For Ba2TaBiO6 (C2/m), we look for the strain along [010] under uniaxial stress that brings the band gap to 2.248 eV, allowing a tolerance of 0.020 eV. Each run is an LDA calculation in GPAW. The crystal structures used here had been relaxed beforehand with HSE06. For this question, results are available only for -4.5, -3, -1.5 and 0 %.

At 0 %, the first calculation yields 2.380 eV.

Too high at the first, end-of-range setting. That leaves settings on one side only. The next, -1.5 %, gives 2.295 eV.

A linear estimate from the last two runs points to about -2.3 %. The nearest setting we can use is -3 %, and it gives 2.190 eV.

The search ends without a matching setting. The settings -3 % and -1.5 % are neighbours, and the target of 2.248 eV lies between their results, but neither result falls within the tolerance. The closer of the two is -1.5 %, with 2.295 eV. A straight line between the two results would reach the target at about -2.2 %.